The aim is to find, among 14 crystals of space group R-3, one with a density of 9.50 g/cm³ within 0.20 g/cm³. Candidates are calculated one at a time with MACE-MPA-0 in MACE 0.3.16. The mean atomic mass is already known for each candidate and is listed below.

| candidate | mean atomic mass (u) |
|---|---|
| Ni5CuSe6 | 69 |
| BaSnO3 | 61 |
| Li2TaSbO6 | 41 |
| La2CuSnO6 | 56 |
| Ti3VS6 | 39 |
| MgHfO3 | 50 |
| TiZnO3 | 32 |
| La2CoNiTe6 | 116 |
| SrCaC2O6 | 25 |
| Y2TeO6 | 45 |
| Y6TeO12 | 45 |
| CaMgC2O6 | 18 |
| PdPt3Te8 | 143 |
| LaCd2SbO6 | 58 |

Among crystals of space group R-3, a higher mean atomic mass has in earlier results mostly gone with a higher density. The search makes use of this.

For the first candidate, Ti3VS6, the density is found to be 3.72 g/cm³. This is too low, so a crystal with a higher mean atomic mass is taken next: PdPt3Te8, whose mean atomic mass is 143 u. It gives 9.42 g/cm³. The crystal therefore meets the requirement, and the search stops after two runs.